Which of 10 crystals of space group P1 that contain nitrogen reaches an effective electron mass of 0.234 mₑ within 0.010 mₑ? I address this with r2SCAN calculations in the unnamed plane-wave code, one candidate after another. For each candidate, earlier calculations provide the band gap, which I list below.

| candidate | band gap (eV) |
|---|---|
| Mg4Si2GeSnN8 | 3.3 |
| Ga3In2AsN4 | 0.6 |
| Zn4SiGe3N8 | 2.4 |
| Y2Ga9InN12 | 1.8 |
| Si3GeSeN4O | 4.2 |
| Y2Al2GaInN6 | 2.8 |
| YGa9In2N12 | 1.7 |
| B3PC6N2 | 2.0 |
| YSc2Al2InN6 | 2.9 |
| SiGe3N4O2 | 3.9 |

In earlier results for crystals of space group P1 that contain nitrogen, candidates with a larger band gap mostly showed a larger effective electron mass. I choose the next candidate accordingly.

1. I start with SiGe3N4O2, whose effective electron mass comes out as 0.372 mₑ.
2. With the result above the target, I move to Mg4Si2GeSnN8, whose band gap of 3.3 eV is smaller. The calculation gives 0.315 mₑ.
3. The last two results, joined by a straight line, place the target at a band gap of roughly 2.4 eV. I take Zn4SiGe3N8, whose band gap of 2.4 eV is closest, and obtain 0.237 mₑ.

This crystal matches the target of 0.234 mₑ within the tolerance, so it is the one I was looking for. The search took three runs.